We search 16 crystals of space group Pmmm for one whose Debye temperature equals 430.4 K within 10.0 K. Each candidate requires a calculation with PET-OMat-S, carried out in UPET. Earlier calculations give the volume per atom for each candidate, as shown below.

| candidate | volume per atom (Å³) |
|---|---|
| CoCuAgSn | 15.280 |
| FeCo2Pd | 12.334 |
| Fe2Co3Ni2Pt | 11.698 |
| Zr5HfN6 | 12.055 |
| Rb3NaH4 | 24.336 |
| TaCoRhIr | 14.050 |
| MnCoNi2Pd2Pt2 | 13.638 |
| TaNbSi2 | 15.931 |
| MnFe2Co2Ni7 | 11.087 |
| ZrNbSi2 | 17.069 |
| CoNiCuPt | 12.421 |
| SrCaAsCl | 28.991 |
| Ti2TaIrO8 | 11.170 |
| NbV3Si4 | 13.758 |
| Ta3As5 | 17.206 |
| FePd2Pt | 14.162 |

In earlier results for crystals of space group Pmmm, the volume per atom and the Debye temperature mostly move in opposite directions: a larger volume per atom goes with a lower Debye temperature. This is used to select the next candidate. For ZrNbSi2, taken first, the result is 394.2 K. Since the value lies below the target, CoCuAgSn follows, with its smaller volume per atom of 15.280 Å³. It yields 258.5 K. Against expectation, the result for CoCuAgSn is further from the target than before. Other factors besides the volume per atom must play a role. We continue. Since the value lies below the target, MnFe2Co2Ni7 follows, with its smaller volume per atom of 11.087 Å³. It yields 477.7 K. From the last two results, a linear estimate places the target near a volume per atom of 11.992 Å³. Zr5HfN6, with 12.055 Å³, is the nearest candidate left and gives 572.1 K. The result for Zr5HfN6 moved away from the target, against the rule of thumb, so the volume per atom is not all that counts. The search continues. Since the value lies above the target, TaCoRhIr follows, with its larger volume per atom of 14.050 Å³. It yields 437.0 K. Since this is within the tolerance, this crystal is the one that was looked for.